## Searching crystals that contain zinc for a target volume per atom

The question is which of 14 crystals that contain zinc has a volume per atom of 11.573 Å³. A tolerance of 0.100 Å³ is allowed. Each candidate is calculated one at a time with rigid-ion Morse in LAMMPS. We already know the mean atomic mass of every candidate. The table lists these values.

| candidate | mean atomic mass (u) |
|---|---|
| ZnSnO3 (R3m) | 46 |
| MgZn3Ge4O12 (C2) | 35 |
| Ti2ZnNiO6 (R3) | 32 |
| CaZn5O6 (R3) | 39 |
| MgTiZnSnO6 (R3) | 35 |
| ZnSiO3 (Imm2) | 28 |
| ZnCu2SiO4 (P-3m1) | 36 |
| Mg5Zn3O8 (I4/mmm) | 28 |
| ZnNi4O5 (C2/m) | 38 |
| Zn3SiO5 (R3m) | 34 |
| MgZn3Sn2O8 (Pm) | 42 |
| Mg3ZnSi2O8 (P-3m1) | 23 |
| CaTi2ZnO6 (P4/mmm) | 30 |
| Mg3ZnO4 (C2/m) | 25 |

The choice rests on earlier results for crystals that contain zinc. There, a higher mean atomic mass mostly comes with a larger volume per atom.

The first candidate is MgZn3Ge4O12. Its volume per atom comes out as 12.914 Å³.

Too high. The next candidate needs a lower mean atomic mass. We take ZnSiO3, at 28 u. The result is 9.092 Å³.

The result lies below the target. So we move to a higher mean atomic mass. Zn3SiO5, with 34 u, gives 11.529 Å³.

That is the crystal we wanted. The search took three runs.